We search for the biaxial strain in the (001) plane that brings the mean nearest-neighbour distance of BaFe2PbO6 (P4/mmm) to 2.118 Å, with a tolerance of 0.001 Å. Each run uses PBE in SIESTA. Only the settings -2.4, -1.6, -0.8 and 0 % are available for runs.

The search begins at -1.6 %, with a result of 2.110 Å. It is known that stretching a crystal usually moves its atoms apart. The value so far is too low, so the next run uses 0 %, with a result of 2.122 Å. Fitting a straight line to the last two results puts the target near -0.53 %. The run at -0.8 %, the nearest setting, gives 2.119 Å. The result lies within the tolerance, and the target of 2.118 Å is met after three runs.